Determination of the strain along [1-100] under uniaxial stress that sets the minimum direct gap of BN (P6_3/mmc)

At which strain along [1-100] under uniaxial stress does the minimum direct gap of BN (P6_3/mmc) come to 3.52 eV, to within 0.01 eV? Calculations with rev-vdW-DF2 in VASP 6.6.1 are used to find out. Only the settings -0.8, 0, +0.8 and +1.6 % can be run.

The search starts at -0.8 %, with a result of 3.55 eV. Because the first run was made at an end setting and gave a value above the target, the search can continue on one side only. The next run uses 0 % and gives 3.52 eV. This is within the tolerance, and the search ends.